Finding a crystal with a given lattice parameter a among crystals of the CsCl type

The aim is to find a crystal among 13 crystals of the CsCl type whose lattice parameter a is 2.88 Å, accurate to 0.03 Å. Candidates are run one at a time with PBE+rVV10L in VASP. For every candidate, the mean atomic mass is known in advance and is listed below.

```
candidate,mean atomic mass (u)
ScCd,78.68
ZnNi,62.04
WMo,139.90
LaHg,169.75
RuSi,64.58
ScRu,73.01
ScAg,76.41
LaZn,102.14
FeCo,57.39
TaRu,141.01
AlNi,42.84
AuPt,196.03
AlRu,64.03
```

Among crystals of the CsCl type, a higher mean atomic mass has mostly gone with a larger lattice parameter a in earlier results. We use this to choose the next candidate. Starting with ScAg, the result is 3.42 Å. The result is too high. Choosing a lower mean atomic mass, we take AlNi, whose mean atomic mass is 42.84 u, and get 2.89 Å. This is the crystal we were looking for, so the search ends here.